Locating the biaxial strain in the (100) plane at which NiPtSi2 (Pmn2_1) reached the desired density

In this section, the biaxial strain in the (100) plane was sought at which the density of NiPtSi2 (Pmn2_1) reached 9.262 g/cm³ to within 0.010 g/cm³. The runs were made with PBE in VASP 6.6.1. Only the settings -1.6, -0.8, 0, +0.8 and +1.6 % were open to calculation.

Starting at -0.8 %, the calculation gave 9.325 g/cm³. The value obtained so far was too high. Since stretching a crystal usually lowers its density, the next run used 0 %, which gave 9.268 g/cm³. With this value inside the tolerance, the search was complete after two runs.